This search looks for the pressure at which the Fermi velocity of LuH2 (fluorite) equals 7.19 ×10⁵ m/s within 0.01 ×10⁵ m/s. Each run is an LDA calculation in VASP. The workflow only runs at a fixed set of settings, so I can choose among 0, 2, 4 and 8 GPa and no other values.

I start at 0 GPa, which gives 7.10 ×10⁵ m/s. Run one was made at the extreme setting and fell short of the target. With the remaining settings all on one side, 2 GPa came next. Its result was 7.15 ×10⁵ m/s. A straight line through the last two runs reaches the target at about 3.6 GPa. The nearest available setting is 4 GPa, which gives 7.19 ×10⁵ m/s. That is within the tolerance, so the search stops here.